# Screening crystals of space group P-3m1 that contain oxygen for a given value of mean nearest-neighbour distance

The task is to find, among 14 crystals of space group P-3m1 that contain oxygen, a crystal whose mean nearest-neighbour distance lies within 0.020 Å of 2.274 Å. Candidates are calculated one after the other with PBEsol in VASP 6.6.1. The table below gives the known mean atomic mass of each candidate.

| candidate | mean atomic mass (u) |
|---|---|
| ZnCd5O6 | 60.29 |
| Sb2O3 | 58.30 |
| YIn2BiO6 | 62.35 |
| Na2ZnGeO4 | 31.00 |
| LuScMn2O6 | 42.58 |
| HfZnCu2O4 | 54.37 |
| P2O3 | 21.99 |
| KAlMo2O8 | 32.16 |
| La2SeO2 | 77.76 |
| Dy2O3 | 74.60 |
| Ba3NbSn2O9 | 59.09 |
| K3NaSe2O8 | 30.44 |
| Li2SnO2 | 32.92 |
| As2O3 | 39.57 |

Since earlier results for crystals of space group P-3m1 that contain oxygen show a higher mean atomic mass mostly going with a larger mean nearest-neighbour distance, the mean atomic mass is used to guide the choice.

The first result is that of Li2SnO2: 2.097 Å.

This is too low, so a crystal with a higher mean atomic mass is next: LuScMn2O6, whose mean atomic mass is 42.58 u. It gives 1.955 Å.

With LuScMn2O6, the result moved in the wrong direction, so the mean atomic mass does not fully determine the outcome. The search continues from here. With the value too low, a candidate with a higher mean atomic mass follows. YIn2BiO6, whose mean atomic mass is 62.35 u, gives 2.158 Å.

The last two results, joined by a straight line, point to a mean atomic mass of about 73.65 u. Running Dy2O3 (74.60 u), the nearest remaining, gives 2.262 Å.

With this, the search has found the crystal it was looking for after four runs.